Selecting from films that contain silicon by work function

With PBEsol in VASP, the work function of 12 films that contain silicon is calculated in turn to find one within 0.06 eV of 4.79 eV. Known values of mean nearest-neighbour distance from earlier calculations:

```
candidate       crystal structure    film  mean nearest-neighbour distance (Å)
SiC(11-20)              NiAs type   7.1 Å                               1.9196
SrSi2(100)               I4_1/amd   6.6 Å                               2.5879
TaSiAs(100)                P4/nmm   8.7 Å                               2.5650
TaAlSiC(11-20)                R3m   9.1 Å                               2.1647
HfNi2Si(001)                 Pmma  18.1 Å                               2.4068
TiSiGe(110)                  C2/c   7.6 Å                               2.5377
NiSi(010)                    Pmmn   8.2 Å                               2.3036
TiTaSi4(001)                 P2/c   8.3 Å                               2.5054
Ni2Si(100)                   Pnma   7.4 Å                               2.2868
MoSi2(0001)                P6_222   4.4 Å                               2.4985
NiPdSi2(001)                 P2_1   4.6 Å                               2.3819
NiIrSi2(100)               Pmn2_1   6.9 Å                               2.2904
```

Among films that contain silicon, a larger mean nearest-neighbour distance mostly goes with lower values of work function, according to earlier results. The search uses this.

1. The first candidate is TaSiAs(100), with a work function of 4.64 eV.
2. That is too low, so a crystal with a smaller mean nearest-neighbour distance comes next: TiTaSi4(001), with 2.5054 Å. It gives 4.29 eV.
3. Moving to TiTaSi4(001) took the result away from the target, so the mean nearest-neighbour distance is only a rough guide. The search goes on. Since the result is below the target, I picked a crystal with a smaller mean nearest-neighbour distance: NiSi(010), at 2.3036 Å. It gives 4.93 eV.
4. A straight line through the last two results puts the target at a mean nearest-neighbour distance of about 2.3477 Å. Of the crystals left, NiPdSi2(001) comes nearest (2.3819 Å), and it gives 4.81 eV.

That meets the target of 4.79 eV, and the search stops after four runs.